The aim is a density of 3.679 g/cm³ for Al2SbP (P-4m2), within 0.010 g/cm³, by changing the pressure. Each setting was calculated with PBEsol, using VASP. Since the calculations can only be done at 0, 1, 2 and 4 GPa, the question really comes down to which of these settings gets closest.

A first run at 0 GPa gives 3.494 g/cm³.

The current result is too low, and pressure raises the density. Putting those two together, the next setting to try was 1 GPa. It gave 3.545 g/cm³.

A linear estimate from the last two runs suggests 3.6 GPa. I ran the nearest available setting, 4 GPa, and got 3.685 g/cm³.

This one is on target. With 4 GPa, the value comes out at 3.685 g/cm³, after three runs in total.